Sought is the biaxial strain in the (11-20) plane that brings the band gap of NaS (P6_3/mmc) to 1.309 eV, to within 0.002 eV, as calculated with PBE in GPAW 26.7.0. All structures come from an earlier relaxation with PBEsol, a different method. Runs can be done only at -3, -1.5, 0, +1.5 and +3 %.

To begin, 0 % is tried, giving 1.299 eV. That is too low, and one run alone does not show which way to go, so a second run is made at -3 %. It gives 1.314 eV. A straight line through the last two runs reaches the target at about -2.0 %. The nearest available setting is -1.5 %, which gives 1.308 eV. This is within the tolerance, so the search ends here.